Calculations with r2SCAN+rVV10 in VASP, one candidate at a time, are used to find which of 9 crystals that contain strontium has a band gap of 2.1 eV, allowing 0.1 eV. The following table gives the known mean atomic mass for every candidate.

| candidate | structure | mean atomic mass (u) |
|---|---|---|
| Sr2PbSe3 | P-3m1 | 103.2 |
| SrO | rock salt | 51.8 |
| SrHfBr6 | Fm-3m | 93.2 |
| Sr2Sb3P | P3m1 | 95.2 |
| SrTa2As4 | I422 | 107.0 |
| SrHfBr6 | R-3 | 93.2 |
| SrCl2 | R3m | 52.8 |
| Sr2Sb3P | P-3m1 | 95.2 |
| SrSiI6 | R-3m | 109.6 |

Among crystals that contain strontium, the mean atomic mass and the band gap tend to move in opposite directions in earlier results, so a higher mean atomic mass points to a smaller band gap. This helps decide where to look.

To start with, SrSiI6 is calculated and gives 0.2 eV. Being too low, the result points towards a lower mean atomic mass, so SrHfBr6 (Fm-3m) is tried next. Its mean atomic mass is 93.2 u, and it yields 3.3 eV. Drawing a straight line through the two latest results suggests a mean atomic mass of roughly 99.5 u. The nearest remaining candidate is Sr2PbSe3, at 103.2 u, which yields 2.1 eV. This is within the tolerance of the target value, so this crystal is the answer.